## Memo: ionisation energy requirement and candidate selection among films with (11-20) faces

To find which of 12 films with (11-20) faces reaches an ionisation energy of 4.948 eV (within 0.080 eV), candidates were run one by one with PBE in GPAW. Earlier calculations give the band gap for every candidate, as listed below.

| candidate | crystal structure | film | band gap (eV) |
|---|---|---|---|
| Si3Sn(11-20) | R3m | 4.1 Å, H-capped | 2.03 |
| In4SbAsP2(11-20) | – | 9 Å, As at the surface | 0.83 |
| Cs4PBr(11-20) | R-3m | 6.2 Å | 0.15 |
| AlBAs2(11-20) | R3m | 9.2 Å | 0.43 |
| CdTe(11-20) | wurtzite | 11.7 Å | 1.43 |
| BaSrF4(11-20) | R-3m | 8.6 Å | 5.49 |
| SiGe2Pb3(11-20) | P3m1 | 4.5 Å | 0.36 |
| Li2NbBiO6(11-20) | R-3 | 5.3 Å | 1.00 |
| SnPbTe3(11-20) | R3m | 6.5 Å | 0.33 |
| MgZnO2(11-20) | P3m1 | 8.2 Å | 2.10 |
| SiGe(11-20) | R3m | 13.9 Å, H-capped | 0.83 |
| In2SbAs(11-20) | R3m | 9.1 Å | 0.67 |

Earlier results for films with (11-20) faces show that those with a larger band gap mostly have a higher ionisation energy. This guides the choice of candidates.

A first calculation for Si3Sn(11-20) returns 5.091 eV. With the result too high, the search moves to CdTe(11-20), whose band gap is 1.43 eV, a smaller value. It yields 5.369 eV. CdTe(11-20) goes against the rule of thumb, showing that band gap does not fully determine the result. Further candidates follow. With the result too high, the search moves to Li2NbBiO6(11-20), whose band gap is 1.00 eV, a smaller value. It yields 6.644 eV. Contrary to the trend, Li2NbBiO6(11-20) moves the result away from the target. The search proceeds with band gap as a rough guide only. Next, Cs4PBr(11-20), picked for its smaller band gap of 0.15 eV because the last value was too high. It returns 1.801 eV. The next choice follows a straight line through the last two results, which reaches the target at a band gap near 0.70 eV. Nearest remaining is In2SbAs(11-20) (0.67 eV), with 4.728 eV. That is too low, so a crystal with a larger band gap is next: In4SbAsP2(11-20), with a band gap of 0.83 eV. It gives 4.991 eV. The crystal meets the requirement, so no further candidates are checked. Total: six runs.